The pressure is sought at which AlRh (CsCl type) has a density of 8.424 g/cm³ (tolerance 0.010 g/cm³). Runs are done with PET-OMAD-S in UPET 0.3.1. Runs can only be made at the following settings: 0, 1.5, 3, 4.5 and 6 GPa.

At 3 GPa, the first calculation yields 8.362 g/cm³. Status: the value is too low. It is known that pressure raises the density. Setting 6 GPa lies on the side this indicates, and its result is 8.483 g/cm³. The last two runs, joined by a straight line, point to roughly 4.5 GPa. Run at 4.5 GPa: 8.423 g/cm³. This is within tolerance of the target, and the search ends.